### Search over share of N replaced by P for a chosen volume per atom of NaCN (Pmmn)

For NaCN (Pmmn), the share of N replaced by P that gives a volume per atom of 19.284 Å³, within 0.200 Å³, is sought with PBEsol calculations in GPAW. The search is limited to runs at 0, 25, 50 and 75 %.

Run one: 25 %, with 17.660 Å³. Too low so far. With a single run the direction is unknown, so 50 % is tried next: 19.196 Å³. This is within tolerance of the target, 19.284 Å³, and the search ends after two runs.